The question here is which of 12 crystals of space group Amm2 that contain nitrogen has a mean nearest-neighbour distance of 2.1684 Å, within 0.0080 Å. The mean nearest-neighbour distance is calculated for one candidate at a time with r2SCAN in GPAW 26.7.0.

The mean atomic mass is already known for every candidate and is listed below.

| candidate | mean atomic mass (u) |
|---|---|
| V7WCN5 | 44.5 |
| TiNbMoN3 | 46.5 |
| NbW2CN2 | 83.4 |
| TaVWN3 | 76.3 |
| ScInN2 | 46.9 |
| Ti2NbCN2 | 38.1 |
| SrCa3Zn2N4 | 39.5 |
| TaNbN2 | 75.5 |
| Ta2NbVN4 | 70.2 |
| TaV2CN2 | 53.8 |
| Hf3Nb5C2N6 | 69.3 |
| Sc2TaNbN4O2 | 45.2 |

Earlier results for crystals of space group Amm2 that contain nitrogen show that those with a higher mean atomic mass mostly have a larger mean nearest-neighbour distance. This guides the choice among the candidates.

With Ti2NbCN2 as the first candidate, the result is 2.1367 Å.

Since the value is too low, a crystal with a higher mean atomic mass is chosen next. This is V7WCN5, with 44.5 u, and it gives 2.0139 Å.

Moving away from the target, the result for V7WCN5 runs against the rule of thumb, and mean atomic mass evidently is not all that counts. The search goes on. To bring the value up, the next candidate is Ta2NbVN4, whose mean atomic mass is higher at 70.2 u. The result is 2.1714 Å.

Since the result is close enough to the target of 2.1684 Å, this is the crystal sought, found after three runs.